## Screening crystals that contain nitrogen for a target effective electron mass

Target: an effective electron mass of 4.379 mₑ, within 0.100 mₑ, among 10 crystals that contain nitrogen. Each candidate is calculated in turn with HSE06+D3(BJ) in the unnamed plane-wave code.

The table lists the minimum direct gap of the candidates, taken from earlier calculations.

```
candidate      structure  minimum direct gap (eV)
C8NCl4               P-1                    1.869
HgH4C3Br2N           P-1                    3.940
HgH4C3NCl2           P-1                    4.185
ZnH10C10Br4N2     P2_1/c                    2.861
H4C4NO              C2/c                    3.738
H3C8NOF2          P2_1/c                    1.692
HgH4C3NF2            P-1                    4.000
H4C9N2O             C2/m                    2.874
ZnH10C10N2F4      P2_1/c                    3.903
SeC2S2N2            Pnma                    3.596
```

Among crystals that contain nitrogen, a larger minimum direct gap has mostly gone with a smaller effective electron mass in earlier results. The search uses this as a guide.

The first candidate is HgH4C3Br2N, with an effective electron mass of 1.280 mₑ. Too low, so we move to a smaller minimum direct gap: C8NCl4, with 1.869 eV, gives 4.444 mₑ. With the target of 4.379 mₑ met within tolerance, this crystal ends the search. In total, two runs were made.